### LaAlO3 (R-3c): volume per atom against isotropic strain

This search varies the isotropic strain for LaAlO3 (R-3c). The target is a volume per atom of 11.49 Å³, give or take 0.08 Å³. The calculations use PBE in the unnamed code. We can run at -3.97, 0, +0.34 and +1.09 %. No other settings are possible.

First run: at -3.97 %, the value is 9.88 Å³. So far the result is too low. Since a stretched lattice has more volume per atom, the next run uses 0 %. The result is 11.16 Å³.

A linear estimate from the last two runs points to about +1.02 %. We run at +1.09 %, the closest setting available. The result is 11.53 Å³. This result meets the target. The search stops after three runs.